Out of 13 crystals that contain aluminium, the aim was to find one with a minimum direct gap of 3.646 eV, allowing 0.100 eV. Candidates were calculated one after another with PBE+D3(BJ) in Quantum ESPRESSO 7.5. All crystal structures had been relaxed beforehand with PBEsol.

Before any runs were made, the mean atomic mass of every candidate was available, and the table listed it.

<table>
<tr><th>candidate</th><th>structure</th><th>mean atomic mass (u)</th></tr>
<tr><td>AlGa2N3</td><td>Cmc2_1</td><td>34.74</td></tr>
<tr><td>Al5GaN6</td><td>P31m</td><td>24.06</td></tr>
<tr><td>LuAlGa2O6</td><td>Cm</td><td>43.74</td></tr>
<tr><td>Al2GaP2N</td><td>Imm2</td><td>33.27</td></tr>
<tr><td>Al2InSb2As</td><td>I-4m2</td><td>81.20</td></tr>
<tr><td>AlGaO3</td><td>C2/m</td><td>28.94</td></tr>
<tr><td>Al2GaInO6</td><td>Cm</td><td>33.45</td></tr>
<tr><td>Al2GaAs2P</td><td>P3m1</td><td>50.75</td></tr>
<tr><td>AlN</td><td>P6_3/mmc</td><td>20.49</td></tr>
<tr><td>AlGa2In3N6</td><td>P3m1</td><td>49.58</td></tr>
<tr><td>Al2O3</td><td>Pbcn</td><td>20.39</td></tr>
<tr><td>GaAlSb2</td><td>P3m1</td><td>85.06</td></tr>
<tr><td>Al3GaSb4</td><td>P-43m</td><td>79.71</td></tr>
</table>

For crystals that contain aluminium, earlier results indicated that a higher mean atomic mass mostly went with a smaller minimum direct gap. We used this to choose among the candidates.

The search started with Al2GaInO6. Its minimum direct gap was 2.884 eV. Since the value was below the target, the search moved to a lower mean atomic mass with Al5GaN6, at 24.06 u, which gave 3.768 eV. From the last two results, a linear estimate gave a mean atomic mass of about 25.36 u. Of those not yet calculated, AlGaO3 was nearest at 28.94 u. It gave 3.632 eV. The search was finished after three runs: the value for AlGaO3 came to 3.632 eV.